Using PBEsol in VASP 6.6.1, the effective hole mass is calculated candidate by candidate until one of the 12 crystals that contain fluorine comes within 0.09 mₑ of 0.59 mₑ.

Listed below is the band gap of the candidates, as found in earlier calculations.

<table>
<tr><th>candidate</th><th>band gap (eV)</th></tr>
<tr><td>KMg2BO3F2 (R32)</td><td>4.412</td></tr>
<tr><td>Cs3Cd2PbF9 (P-3m1)</td><td>3.077</td></tr>
<tr><td>InHF2 (P4/mmm)</td><td>0.881</td></tr>
<tr><td>Cs2Pb2Br3F3 (Pmm2)</td><td>2.809</td></tr>
<tr><td>Ba2IBrF2 (P4mm)</td><td>4.177</td></tr>
<tr><td>Sr3ZnHF7 (Amm2)</td><td>2.795</td></tr>
<tr><td>Hg3PbF8 (Pm-3m)</td><td>1.639</td></tr>
<tr><td>SrCdAsF (P4/nmm)</td><td>0.938</td></tr>
<tr><td>MnIn2F4 (I4/mmm)</td><td>0.305</td></tr>
<tr><td>Na8Tl2Br2Cl7F (Pm)</td><td>3.085</td></tr>
<tr><td>KAl2TlF8 (Cmmm)</td><td>4.984</td></tr>
<tr><td>CsKH2F4 (I422)</td><td>6.489</td></tr>
</table>

For crystals that contain fluorine, earlier results suggest that the effective hole mass is mostly larger where the band gap is larger. Candidates are chosen with this in mind.

A first calculation for Hg3PbF8 yields an effective hole mass of 2.48 mₑ. Too high. The search turns to InHF2, whose band gap of 0.881 eV is smaller, and finds 0.58 mₑ. Here the search is complete. This is the crystal that matches 0.59 mₑ.